### Formation energy among crystals that contain gallium

Which of 9 crystals that contain gallium has a formation energy of -1.58 eV/atom, within 0.07 eV/atom? Candidates are calculated one after another with PBE+U in VASP. The table lists the candidates with their known mean atomic masses.

```
candidate    structure  mean atomic mass (u)
Ba4Ga2Ni2O9       Fmmm                    56
GdGa8Cu2Rh2       Fmmm                    81
Cr2Ga2GeO8        C2/m                    34
Ga2Ni3O6            Cm                    37
Eu3Al3Ga2     P6_3/mmc                    85
GaFe2AsO6           R3                    35
Li2Mn3GaO8        P2/c                    27
GdAl4Ga4Ni4     I4/mmm                    60
Li2GaFeF7         Imma                    25
```

Among crystals that contain gallium, a higher mean atomic mass has mostly gone with a higher formation energy in earlier results, and the search uses this to choose.

For GdGa8Cu2Rh2, the first candidate, the calculation gives -0.39 eV/atom.

Too high a value calls for a lower mean atomic mass. The candidate GdAl4Ga4Ni4, with 60 u, is calculated next and gives -0.49 eV/atom.

Since the result exceeds the target, Cr2Ga2GeO8 follows, its mean atomic mass being lower at 34 u. The result is -2.02 eV/atom.

From a linear estimate the target lies near a mean atomic mass of 41 u. Among the candidates left, Ga2Ni3O6 at 37 u is closest. It returns -1.54 eV/atom.

The answer is Ga2Ni3O6, whose result of -1.54 eV/atom meets the target after four runs.